We want to find the biaxial strain in the (001) plane at which Si2GeO6 (C222) has a strain normal to the plane of 1.053 %, to within 0.200 %, using PBEsol in Quantum ESPRESSO. The settings open to us are -1.6, -0.8, +0.8 and +1.6 %, and no runs are possible in between.

The first run, at +0.8 %, gives −1.003 %.

Our current value is too low. Physics points the way here: a crystal that is stretched in a plane usually gets thinner across it. Following that, we moved to −1.6 % and obtained 1.951 %.

The linear estimate from the last two runs is about −0.87 %. The closest setting we can use is −0.8 %, which yields 0.985 %.

This meets the tolerance, and the search is finished.